The question here is which thickness of a hydrogen-capped film with (111) faces brings the minimum direct gap of Si (diamond) to 2.01 eV, with a tolerance of 0.02 eV. The runs were done with r2SCAN in VASP 6.6.1. Only the settings 6.3, 9.4, 12.6 and 15.7 Å are available for runs.

The search begins with a run at 6.3 Å, which gives 2.36 eV.

Since the first run already used a setting at the edge of the range and gave too high a value, only one direction is left. The run with 12.6 Å gives 2.07 eV.

The last step went the right way but not far enough, so we go further, to 15.7 Å. It gives 2.02 eV.

This meets the target of 2.01 eV within the tolerance, so no further runs are needed. In total the search took three runs.

For reference, here are all the runs in the order they were carried out.

```json
[
  {"thickness (Å)": 6.3, "minimum direct gap (eV)": 2.36},
  {"thickness (Å)": 12.6, "minimum direct gap (eV)": 2.07},
  {"thickness (Å)": 15.7, "minimum direct gap (eV)": 2.02}
]
```